We look for the strain along [001] under uniaxial stress that brings the transverse strain of Al2CoRu (P4/mmm) to 0.98 % within 0.09 %, calculating with PBEsol in the unnamed code. We can perform runs at -3, -1.5, +1.5 and +3 %, but at no other settings.

A first calculation at -1.5 % returns 0.46 %. The present result is too low, and a crystal that is stretched in one direction usually shrinks across it. This points to -3 % as the next setting. There the value comes out at 0.95 %. This value satisfies the tolerance, so the protocol stops at this point.